This section determines the biaxial strain in its plane at which NbAlAs2Br2 (single layer) attains a mean nearest-neighbour distance of 2.5177 Å, within 0.0008 Å, using PBEsol calculations carried out in VASP. Calculations are available at -1.6, -0.8, 0, +0.8 and +1.6 % and at no other settings.

We begin at 0 %, where the calculation yields 2.5224 Å.

It is known that stretching a crystal usually moves its atoms apart. Given a value that is too high, the search turns to -1.6 %, where the result is 2.5128 Å.

Fitting a straight line to the last two runs gives an estimate of about -0.78 % for the target. With -0.8 % as the nearest available setting, the result is 2.5180 Å.

This lies within the tolerance of the target, and the search ends after three runs.